**Finding the biaxial strain in the (110) plane that gives NiRhMo6 (Pm-3) the wanted mean nearest-neighbour distance**

I want to know at which biaxial strain in the (110) plane the mean nearest-neighbour distance of NiRhMo6 (Pm-3) comes to 2.5271 Å, within 0.0009 Å. To find out, I run PBE calculations in VASP. I can only run the calculation at the following settings: -1, 0, +1 and +2 %.

The first run, at −1 %, gives 2.5093 Å. My result is too low at this point. Since stretching a crystal usually moves its atoms apart, the next setting should be +1 %. It gives 2.5236 Å. I am moving the right way but have not arrived yet. The next run, at +2 %, gives 2.5274 Å. This is within the tolerance, so the search ends here.